For WMo (Cmmm), the aim is to find the biaxial strain in the (001) plane at which the in-plane stress becomes 9.3 GPa, within 1.0 GPa. This was done with EAM, using LAMMPS 22 Jul 2025. I should say that runs are possible at -2, -1, +1 and +2 % and at nothing in between.

The first run was at -2 %, with a result of -11.3 GPa. The value so far is too low. Since more stretching needs more tensile stress, the next setting belongs on the side that corrects this, so I tried -1 %, which gives -5.4 GPa. The direction was right, but the step was too small. The next run, at +2 %, gave 9.1 GPa. This result is close enough to 9.3 GPa, so no further runs are needed. The search took three runs in total.